Finding the biaxial strain in the (001) plane that gives Cd3TeSeS (Imm2) a target density

For Cd3TeSeS (Imm2), the biaxial strain in the (001) plane giving a density of 5.206 g/cm³ within 0.006 g/cm³ is sought through PBE calculations in VASP. Within this study, simulations are restricted to -1, 0, +1 and +2 %.

A first calculation at +1 % returns 5.194 g/cm³. Physical reasoning sets the next step: stretching a crystal usually lowers its density. As the value is too low, the search continues at -1 % and obtains 5.256 g/cm³. The target lies between the results at -1 % and +1 %, so 0 % is tried next. It gives 5.223 g/cm³. No setting meets the tolerance. The target of 5.206 g/cm³ lies between the results for the neighbouring settings 0 % and +1 %, yet neither is close enough. The closest is +1 %, with 5.194 g/cm³. A straight line between the two results reaches the target at about +0.6 %.